To find the pressure at which the density of BN (zinc blende) comes to 3.490 g/cm³, give or take 0.007 g/cm³, I did a series of PBE runs in CP2K 2026.2. The only settings available for runs are 0, 4, 8 and 16 GPa.

The first run, at 0 GPa, gives 3.455 g/cm³. The result so far is too low. Since pressure raises the density, I moved to 4 GPa, which gives 3.492 g/cm³. That is close enough to 3.490 g/cm³, so I ended the search here. Interpolated between runs, 3.490 g/cm³ falls at roughly 3.78 GPa.